Task: find the biaxial strain in the (0001) plane at which the volume per atom of InTlS3 (R3m) reaches 22.26 Å³, within 0.03 Å³. Calculations with PBE+D3(BJ) in Quantum ESPRESSO 7.5. Runs are available only at -1, 0, +1 and +2 %.

Run 1, at 0 %: 22.46 Å³.

Because stretching a crystal usually gives it more volume, a value that is too high calls for a step toward −1 %. Run at −1 %: 22.26 Å³. −1 % gives 22.26 Å³, which meets the target of 22.26 Å³. Two runs in total.